## Finding the biaxial strain in the (0001) plane that gives Al3P2N (P3m1) its target minimum optical phonon frequency

The question for Al3P2N (P3m1) is at which biaxial strain in the (0001) plane its minimum optical phonon frequency reaches 83.3 cm⁻¹, within 1.0 cm⁻¹. We answer it with SevenNet-l3i5+D3(BJ) calculations in SevenNet. The settings available for runs are -3, -1.5, 0 and +1.5 %, and only those.

First up is 0 %, giving 77.6 cm⁻¹. Since the result is too low and a single run gives no direction, we add a run at -1.5 %, which gives 70.1 cm⁻¹. A straight line through the last two runs reaches the target at about +1.1 %. The nearest available setting is +1.5 %, which gives 83.3 cm⁻¹. Good enough: it is inside the tolerance band around 83.3 cm⁻¹, so no further runs are needed.